**Locating a crystal of specified density of states near the Fermi level among crystals of space group Amm2 that contain oxygen**

The task is to find, among 16 crystals of space group Amm2 that contain oxygen, one with a density of states near the Fermi level of 0.090 states/eV per atom to within 0.020 states/eV per atom. Candidates are calculated one by one with PBE in VASP 6.6.1. Values of the volume per atom from earlier calculations are given for each candidate in the table below.

| candidate | volume per atom (Å³) |
|---|---|
| IrWO5 | 13.4 |
| NaLaRu2O6 | 12.0 |
| Zn2CdCuO4 | 14.0 |
| CaVSeO2 | 15.9 |
| RuWO5 | 13.2 |
| IrMoO5 | 13.3 |
| Ba2NbFeO6 | 13.9 |
| Zn3CuO4 | 12.3 |
| Be3CuO4 | 8.5 |
| WGeO5 | 12.8 |
| Ag2Au2SeO | 22.0 |
| KScRu2O6 | 12.2 |
| BaCaCu2O4 | 15.3 |
| BaCu2PbO4 | 16.2 |
| NbWO5 | 13.8 |
| ZrGeS3O | 19.0 |

In earlier results for crystals of space group Amm2 that contain oxygen, those with a larger volume per atom have mostly shown a lower density of states near the Fermi level. The search makes use of this.

The first candidate is IrMoO5, with a density of states near the Fermi level of 0.282 states/eV per atom.

With the result above the target, BaCu2PbO4 follows, having a volume per atom of 16.2 Å³, which is larger. Its result is 0.190 states/eV per atom.

A straight line through the last two results puts the target at a volume per atom of about 19.4 Å³. Of the candidates left, ZrGeS3O comes nearest (19.0 Å³), and it gives 0.237 states/eV per atom.

The value for ZrGeS3O departs from the target rather than approaching it, so the volume per atom is only a partial guide. With the result above the target, Ag2Au2SeO follows, having a volume per atom of 22.0 Å³, which is larger. Its result is 0.085 states/eV per atom.

With the target of 0.090 states/eV per atom met within the tolerance, the search ends here, after four runs, with this crystal.